The aim is to find the pressure at which the density of TiTaSi3Ge (C2) reaches 7.64 g/cm³, to within 0.01 g/cm³. Calculations with PBEsol in VASP 6.6.1 are used for this. The choice of setting is confined to 0, 1.5, 3, 4.5 and 6 GPa.

Starting at 0 GPa gives 7.39 g/cm³. Because pressure raises the density, a value that is too low points towards 1.5 GPa. That setting yields 7.45 g/cm³.

A linear estimate from the last two runs puts the target near 6.2 GPa. The closest setting available, 6 GPa, gives 7.64 g/cm³. That is close enough to 7.64 g/cm³, and the search finishes here.